# Search among crystals of four elements for a set effective electron mass

Task: find which of 9 crystals of four elements has an effective electron mass of 0.438 mₑ, within 0.020 mₑ. The effective electron mass is calculated for one candidate at a time, with optB86b-vdW in VASP. The crystal structures were relaxed beforehand with PBEsol. Earlier runs already give the band gap for all candidates. See the table.

```
candidate          band gap (eV)
Ca2ZrGeO6 (Amm2)             3.0
ZrGePb2O6 (Amm2)             2.5
BaHfAl2O6 (I-42m)            3.4
Zn2Cd2Te3Se (C2)             0.8
Sr2ZrGeO6 (Amm2)             2.4
Ba2ZrGeO6 (Amm2)             2.2
BaSrZr2O6 (Amm2)             3.3
ZrHf2Pb3O9 (Amm2)            2.7
LaLuAl2O6 (I-42m)            3.9
```

The choice follows a trend seen in earlier results. For crystals of four elements, those with a larger band gap mostly have a larger effective electron mass. First candidate: LaLuAl2O6. Its effective electron mass is 0.727 mₑ. The result is above target. We move to a smaller band gap and pick BaSrZr2O6 (3.3 eV). Result: 0.533 mₑ. A straight line through the last two results puts the target at a band gap of about 3.0 eV. Of those left, Ca2ZrGeO6 comes nearest (3.0 eV). It gives 0.436 mₑ. This crystal fits the target 0.438 mₑ. The search ends here, after three runs.